# Which value of the pressure brings Os (hcp) to the wanted Drude plasma energy

I wanted to find the pressure at which Os (hcp) has a Drude plasma energy of 8.49 eV (tolerance 0.01 eV), so I ran GPAW with PBE at several settings. Any run I do has to be at one of 0, 2, 4 and 6 GPa, as no other settings are possible.

My first run, at 2 GPa, gave 8.45 eV.

That is too low, and from one run I couldn't tell which way to go, so I tried 6 GPa next. It gave 8.53 eV.

From a linear estimate based on the last two results, the target should lie near 4.0 GPa. I ran the closest available setting, 4 GPa, and got 8.49 eV.

That falls within the tolerance, so I did not need further runs. It took three runs in all.